Find which of 8 crystals that contain tellurium has a band gap within 0.04 eV of 0.37 eV. Each candidate is calculated in turn, using PW91 in GPAW. The crystal structures had previously been relaxed with r2SCAN.

The table gives the known mean atomic mass of each candidate.

| candidate | structure | mean atomic mass (u) |
|---|---|---|
| Mg3Zn5Te8 | Pm | 88.8 |
| CdTe | zinc blende | 120.0 |
| Bi2TeO2 | I4/mmm | 115.5 |
| Zn2CdHg2Te5 | Imm2 | 128.2 |
| Cd4TeSeS2 | Cm | 90.0 |
| Zn4Cd4Te5Se3 | Pm | 99.1 |
| Mg4Cd4Te5Se3 | Pm | 88.9 |
| GeSn2Te2Se | P3m1 | 107.4 |

In earlier results for crystals that contain tellurium, the mean atomic mass and band gap mostly move in opposite directions, a higher mean atomic mass going with a smaller band gap. This shapes the choice.

Starting with Bi2TeO2, the calculated band gap is 0.00 eV. The result is too low, so a crystal with a lower mean atomic mass comes next: GeSn2Te2Se, with a mean atomic mass of 107.4 u. It gives 0.38 eV. The result agrees with the target of 0.37 eV within the tolerance, so this is the crystal sought.